For 14 sheets that contain oxygen, the question is which one reaches an ionisation energy of 3.894 eV within 0.100 eV. One candidate after another is calculated with PBE, using VASP. Values of the mean nearest-neighbour distance, taken from earlier calculations, are shown for every candidate in the table.

| candidate | mean nearest-neighbour distance (Å) |
|---|---|
| ZnO | 2.0198 |
| Hg6Si2O7 | 1.8331 |
| SrO | 2.4854 |
| Bi2Se2O | 2.6087 |
| CuAuO4F2 | 1.6329 |
| Au2SO4 | 1.6584 |
| Pb4SO3 | 2.4006 |
| Hg2MoO4 | 1.9200 |
| Pb4S3O | 2.6115 |
| CaSnO2 | 2.1664 |
| WMoO4 | 2.0405 |
| SrBi2O4 | 2.1492 |
| Be2SnSe6O | 2.2334 |
| PtO2 | 2.0507 |

Guided by earlier results for sheets that contain oxygen, in which a larger mean nearest-neighbour distance mostly came with a lower ionisation energy, the search picks its candidates accordingly.

As a starting point, Hg2MoO4 is calculated, giving an ionisation energy of 6.944 eV. This is too high, so a crystal with a larger mean nearest-neighbour distance comes next: Pb4S3O, whose mean nearest-neighbour distance is 2.6115 Å. It gives 3.837 eV. This crystal is therefore the one sought, and the search ends.